We search for the biaxial strain in the (11-20) plane at which the strain normal to the plane of Y (hcp) equals 0.539 % within 0.100 %, using MACE-MPA-0 in MACE 0.3.16. Runs can only be done at -1.5, -0.75, +0.75 and +1.5 %. Nothing in between is available.

The search begins at +1.5 %, with a result of -1.030 %. The value so far is too low. Since a crystal that is stretched in a plane usually gets thinner across it, the next run moves to -0.75 %, which gives 0.555 %. That is close enough to the target of 0.539 %, so the search stops here after two runs.